# Searching point defects in crystals that contain molybdenum for a given change in volume per atom

Here is the search for a change in volume per atom of -1.5 %, within 0.2 %, among 15 point defects in crystals that contain molybdenum. Each candidate was calculated in turn with PBE+D3(BJ) in GPAW.

The table below collects the distance to the site's neighbours of the candidates from earlier calculations.

```
candidate   crystal structure                                               defect  mean distance to neighbours (Å)
W3MoTe4Se4               Pmm2                                               25% Bi                            2.916
TaMoS4                  P-6m2                           Sb-doped, cell of 24 atoms                            2.921
W2Mo2SeS7                P3m1                                                25% V                            2.399
ReMoSeS3                   Pm                                             16.7% Cl                            2.725
Mo4Se3S5                 P3m1                           As-doped, cell of 36 atoms                            2.533
Mo3SeS5                    Cm                                               20% Cl                            2.538
Mo4SeS7                    Pm                                             14.3% As                            2.539
Mo2Te2SeS                P3m1                           Bi-doped, cell of 24 atoms                            2.807
WMoS4                     R3m                            V-doped, cell of 24 atoms                            2.348
WMoSe2S2                 P3m1                           In-doped, cell of 24 atoms                            2.614
W3MoSe8                  Pmm2                                             12.5% Br                            2.650
WMoSe4                  P-6m2  6.25% Cl, +0.75% biaxial strain in the (0001) plane                            2.508
NbMoSe2S2               P-6m2                           Bi-doped, cell of 24 atoms                            2.780
WMo2SeS5                 P3m1                           Al-doped, cell of 36 atoms                            2.398
Mo2TeSe3                 Pmm2                                             8.33% As                            2.535
```

Among point defects in crystals that contain molybdenum, a larger distance to the site's neighbours has mostly gone with a larger change in volume per atom in earlier results. That steered which candidate I picked next. First up was Bi-doped Mo2Te2SeS, with a result of 2.6 %. That is too high, so the next candidate needed a smaller distance to the site's neighbours: Al-doped WMo2SeS5, with 2.398 Å. It gave 0.3 %. The value was above the target. Going to a smaller distance to the site's neighbours meant V-doped WMoS4, at 2.348 Å, which gave -1.5 %. That matches the target of -1.5 %, so the search among the crystals ended here after three runs.